Aim: a crystal among 9 crystals of space group Fm-3m with a minimum direct gap of 4.6 eV, within 0.1 eV. Method: PBE0@PBE in GPAW, one candidate at a time. For the structures, I used those obtained earlier by relaxation with r2SCAN. The mean atomic mass is already known for each candidate:

| candidate | mean atomic mass (u) |
|---|---|
| NaLaZr2O6 | 44.0 |
| Cs2SnBr6 | 96.0 |
| Cs2KInI6 | 118.1 |
| Sr2ZnWO6 | 52.0 |
| Cs2AgBiCl6 | 79.5 |
| BaCaZr2O6 | 45.6 |
| Ca2TaBiO6 | 56.6 |
| Sr2HfPbO6 | 65.7 |
| Ba2YTaO6 | 64.1 |

Guide for the search: among crystals of space group Fm-3m, earlier results show that a higher mean atomic mass mostly comes with a smaller minimum direct gap.

1. I start with Sr2HfPbO6. Its minimum direct gap comes out as 5.0 eV.
2. The value is above the target. I move to Cs2AgBiCl6, whose mean atomic mass is higher (79.5 u), and obtain 4.6 eV.

This is the crystal sought. The search is complete.